Using VASP with PBEsol, we determine the biaxial strain in the (001) plane at which the volume per atom of Zr4Hf3N7 (C2/m) comes to 12.03 Å³, allowing a tolerance of 0.02 Å³. Runs are limited to 0, +1, +2 and +3 %, and no intermediate settings are available.

Starting at 0 %, we obtain 11.60 Å³.

Physically, stretching a crystal usually gives it more volume. As the value so far is too low, the next run was made with +2 %, which yields 11.89 Å³.

From the last two runs, a linear estimate puts the target at roughly +3.0 %. The run at +3 %, the nearest available setting, gives 12.04 Å³.

With this, the target of 12.03 Å³ is met within the tolerance, and the search stops here.